### Matching a wanted band gap within crystals of space group C2/m

The task is to find which of 12 crystals of space group C2/m reaches a band gap of 0.41 eV ±0.10 eV. Candidates are run one by one with PBE+D3(BJ) in Quantum ESPRESSO.

Known mean atomic mass of each candidate:

| candidate | mean atomic mass (u) |
|---|---|
| Mg2BrCl3 | 39.14 |
| As2Te2Se | 96.80 |
| CdSbSe3 | 94.22 |
| CuTe2C2N2 | 52.97 |
| Li2P3 | 21.36 |
| Bi4Te2Se3S | 136.01 |
| Cd2HgCl6 | 70.90 |
| Sb2Te2S | 106.16 |
| SrBi2O4 | 81.37 |
| AuBiCl4 | 91.29 |
| Sn3Se2S4 | 71.37 |
| CuAsCl4 | 46.71 |

The choice uses a trend from earlier results for crystals of space group C2/m: where the mean atomic mass is higher, the band gap is mostly smaller.

CuTe2C2N2 goes first and gives a band gap of 0.00 eV. Too low. A lower mean atomic mass should help, so the next candidate is CuAsCl4, with a mean atomic mass of 46.71 u. It gives 0.32 eV. It matches 0.41 eV, which ends the search after two runs.